Among 14 crystals of space group P4mm, a crystal with a refractive index of 2.015 within 0.030 is sought. The refractive index is obtained for one candidate after another from PBE calculations in VASP 6.6.1.

The candidates and their minimum direct gap, as obtained in earlier calculations, are listed in the table below.

\begin{tabular}{lr}
\hline
candidate & minimum direct gap (eV) \\
\hline
BaCa2AsP & 1.8 \\
MgTiO3 & 3.2 \\
Ba2HfTiO6 & 2.5 \\
SrTiO3 & 2.4 \\
Ca2ZrTiO6 & 3.0 \\
CsNaHI & 3.4 \\
KNbSO2 & 1.7 \\
Ti2SnPbO6 & 2.2 \\
Mg2ZnCdO4 & 1.7 \\
NaZr2BiO6 & 2.8 \\
CaTiO3 & 2.9 \\
ZrTiGe2O6 & 2.9 \\
RbNaHI & 3.6 \\
KNaHI & 3.7 \\
\hline
\end{tabular}

Within crystals of space group P4mm, earlier results show a lower refractive index for most of those with a larger minimum direct gap. This serves as a guide in choosing among the candidates.

1. The initial candidate is CaTiO3, which gives 2.195.
2. The result lies above the target, so CsNaHI is taken next because of its larger minimum direct gap of 3.4 eV. It gives 1.681.
3. The result lies below the target, so Ca2ZrTiO6 is taken next because of its smaller minimum direct gap of 3.0 eV. It gives 2.101.
4. The linear estimate based on the last two results corresponds to a minimum direct gap of approximately 3.1 eV. The next candidate is therefore MgTiO3, with 3.2 eV, which gives 1.999.

This crystal matches the target of 2.015 within the tolerance. The search ends after four runs.